We search 11 crystals of three elements for a band gap of 4.590 eV, within 0.200 eV, calculating one candidate at a time with PBE+D3(BJ) in CP2K. From earlier calculations we already have the formation energy of each candidate, and we put them in a table.

| candidate | formation energy (eV/atom) |
|---|---|
| NaLi7O4 (P-43m) | -1.82 |
| GaAgTe2 (Aem2) | -0.16 |
| Cd6SeS5 (P-4m2) | -0.71 |
| Mg2ZnCl6 (C2/m) | -1.71 |
| In2AsP (Pmn2_1) | -0.20 |
| HgCdTe2 (P-6m2) | -0.08 |
| GeSnO4 (I4_1md) | -1.53 |
| Sr2IN (R-3m) | -1.33 |
| Zn4Te3Se (P-43m) | -0.44 |
| Hg2TeSe (P3m1) | -0.10 |
| Ba3Ca2Bi3 (P-4m2) | -0.64 |

Among crystals of three elements, a higher formation energy mostly goes with a smaller band gap, judging by earlier results. That guides our choice here.

1. We begin with Cd6SeS5 and get 0.929 eV.
2. Too low. We move to a lower formation energy and take NaLi7O4, whose formation energy is -1.82 eV/atom. It gives 4.663 eV.

That is the one we want, so we stop the search after two runs.